Which of the 13 crystals that contain molybdenum has a Young's modulus of 243.3 GPa? A result within 20.0 GPa is accepted, and the Young's modulus is obtained for each candidate separately from PBEsol calculations in the unnamed code.

The volume per atom of each candidate is known from earlier calculations and is listed in the table below.

\begin{tabular}{lr}
\hline
candidate & volume per atom (Å³) \\
\hline
Mo3Ge (Pm-3n) & 14.78 \\
WMo2N3 (C2/m) & 9.83 \\
Hf3MoN4 (Cmmm) & 11.04 \\
TaVMoP3 (P3m1) & 14.19 \\
Ta2Nb3MoC6 (P3m1) & 10.84 \\
TaW2Mo2C5 (P-6m2) & 10.42 \\
Al2W5Mo (P-4m2) & 15.15 \\
TiPtMo2 (P4\_2/mmc) & 15.27 \\
Ta3Mo3CN5 (P2) & 10.32 \\
MoSe2 (Pa-3) & 19.75 \\
TiMoGe (P3m1) & 16.13 \\
WMoC (I-4m2) & 12.13 \\
MoO3 (ReO3 type) & 13.59 \\
\hline
\end{tabular}

Earlier results for crystals that contain molybdenum show that those with a larger volume per atom mostly have a lower Young's modulus. This is used to guide the choice of the next candidate. WMoC is calculated first. The result is 479.6 GPa. This is too high, so a crystal with a larger volume per atom is taken next: TiMoGe, whose volume per atom is 16.13 Å³. It gives 70.8 GPa. If the last two results are joined by a straight line, the target corresponds to a volume per atom of roughly 14.44 Å³. Among those not yet calculated, TaVMoP3 (14.19 Å³) is nearest, and the result is 334.9 GPa. The linear estimate from the last two results is a volume per atom of about 14.86 Å³. Since Mo3Ge, at 14.78 Å³, is the closest candidate remaining, it is calculated next, giving 332.9 GPa. The value lies above the target. A candidate with a larger volume per atom is therefore needed, and TiPtMo2, with 15.27 Å³, is calculated, giving 243.3 GPa. This crystal meets the target within the tolerance, and no further candidates are examined after five runs.